This entry records the search for the strain along [001] under uniaxial stress at which the density of NiAuSn8 (C222) reaches 7.83 g/cm³, within 0.01 g/cm³. Each run is a PBE calculation performed in the unnamed code. Calculations are available only at the following settings: 0, +1.5, +3 and +4.5 %.

The search begins at 0 %, where the result is 8.04 g/cm³. So far the result is too high. It is known that stretching a crystal usually lowers its density. The search therefore moves to +1.5 %, which yields 7.97 g/cm³. A straight line through the last two runs reaches the target at about +4.5 %. The nearest available setting is +4.5 %, which gives 7.84 g/cm³. With this result inside the tolerance, the search is complete after three runs.